TaNb2VO8 (Cmmm): the strain along [010] under uniaxial stress at which a target volume per atom is reached

Sought is the strain along [010] under uniaxial stress at which TaNb2VO8 (Cmmm) has a volume per atom of 11.37 Å³ (within 0.01 Å³). Calculations with PBEsol in SIESTA 5.4.2 are used for this. Runs may be carried out at -0.75, 0, +0.75 and +1.5 %, and at no other settings.

A starting run at 0 % yields 11.28 Å³. It is known that stretching a crystal usually gives it more volume. With the current value too low, the search was therefore moved to +0.75 %, which gave 11.32 Å³.

Linear estimation from the last two runs points to about +1.69 %, so +1.5 % is used as the nearest setting. This yields 11.37 Å³. With this, the target of 11.37 Å³ is met within the tolerance, and the search is ended.